We search 11 crystals of space group P3m1 for a density of 4.658 g/cm³. The tolerance is 0.300 g/cm³. Candidates are calculated one after the other with PET-OMat-S in UPET.

Below, each candidate appears with its known mean atomic mass.

| candidate | mean atomic mass (u) |
|---|---|
| Al2Cu3Ag | 59 |
| Al4InBN6 | 26 |
| ScInPN | 51 |
| Al4As3P | 45 |
| VPbAsN | 87 |
| MnFeCo9Pt | 70 |
| Si11Sn | 36 |
| Zr2Hf2CN3 | 74 |
| Ca2SbCl | 59 |
| Cd4SeS3 | 78 |
| SrGaGeH | 58 |

For crystals of space group P3m1, mean atomic mass and density mostly rise together in earlier results. A higher mean atomic mass therefore suggests a higher density. A first calculation, for Si11Sn, gives 2.752 g/cm³. Since the value is too low, we try ScInPN. Its mean atomic mass of 51 u is higher. The result is 4.292 g/cm³. By a straight line through the last two points, the target lies near a mean atomic mass of 55 u. We take SrGaGeH, with 58 u, and obtain 4.900 g/cm³. This crystal is the one sought, and the search stops.